Among 15 films with (100) faces, a crystal with an electron affinity of 2.07 eV, within 0.20 eV, was sought. The electron affinity was calculated for one candidate at a time with WC in SIESTA. The calculations used crystal structures that had been relaxed with PBE.

The band gap of each candidate, taken from earlier calculations, is listed below.

| candidate | crystal structure | film | band gap (eV) |
|---|---|---|---|
| GaIn4Bi5(100) | I-4m2 | 4.8 Å | 0.631 |
| Sr2TiSnO6(100) | I4/m | 11.3 Å | 2.594 |
| YAlGaN3(100) | P2_1 | 15.3 Å | 2.273 |
| Si2Ge2SnC(100) | Imm2 | 3.8 Å | 0.810 |
| In5As2P3(100) | I-4m2 | 4.3 Å | 1.638 |
| ZrO2(100) | P4_2/nmc | 5.4 Å | 2.621 |
| SiGeO4(100) | Cmmm | 12.3 Å | 2.394 |
| Mg2SiSnN4(100) | I-4 | 4.7 Å | 0.725 |
| Ga5Sb4As(100) | Imm2 | 6.5 Å | 0.196 |
| VPO4(100) | I-4 | 5.2 Å | 0.669 |
| LaNbSi2O8(100) | I-4m2 | 3.5 Å | 1.140 |
| ZrHfO4(100) | P2_1 | 5.1 Å | 3.412 |
| LaClO(100) | P4/nmm | 6.2 Å | 3.899 |
| HfO2(100) | P4_2/nmc | 14.4 Å | 3.732 |
| PdSeS(100) | Pca2_1 | 11.7 Å | 0.451 |

Earlier results for films with (100) faces show that those with a larger band gap mostly have a smaller electron affinity. This trend guided the choice of candidates.

The first candidate is LaClO(100), with an electron affinity of 1.45 eV.

Since the value falls short of the target, ZrHfO4(100) was taken next because of its smaller band gap of 3.412 eV. The result is 3.79 eV.

Linear estimate: a band gap of about 3.770 eV. Nearest remaining candidate: HfO2(100), with 3.732 eV. Result: 2.01 eV.

This crystal meets the criterion, and the search stops here.